For CoNi2Cu (P2/m), the biaxial strain in the (010) plane is varied until the Fermi velocity equals 2.410 ×10⁵ m/s within 0.004 ×10⁵ m/s. Each run is a PBE calculation in VASP. The geometries used here come from an earlier relaxation with PBEsol. The set of permitted settings is -3.6, -2.4, -1.2 and 0 %. Runs outside this set are not possible.

At -2.4 %, the first result is 2.372 ×10⁵ m/s.

With the value too low and no direction yet known, the next setting is -1.2 %. Result: 2.395 ×10⁵ m/s.

By a linear estimate, the target lies at about -0.4 %. Running at the nearest available setting, 0 %, gives 2.408 ×10⁵ m/s.

The result meets the target of 2.410 ×10⁵ m/s within tolerance. The search ends after three runs.

All runs described above are listed below in the order in which they were made.

```
strain (%)  mean Fermi velocity (×10⁵ m/s)
-2.4                                 2.372
-1.2                                 2.395
0                                    2.408
```